Runs with PET-OMAD-S in UPET 0.3.1 determine at which pressure the lattice parameter c of Ni2Ge (P6_3/mmc) comes to 5.011 Å, within 0.009 Å. Calculations are available only at 0, 5, 10, 15 and 20 GPa.

At 15 GPa, the first run yields 4.870 Å.

The result so far is too low. The search continues on the side indicated by the fact that pressure usually shortens the lattice parameters, with 10 GPa giving 4.907 Å.

Fitting a straight line to the last two runs puts the target near -4.1 GPa. At 0 GPa, the nearest available setting, the result is 5.011 Å.

The result meets the target of 5.011 Å within tolerance, so the search stops here, after three runs.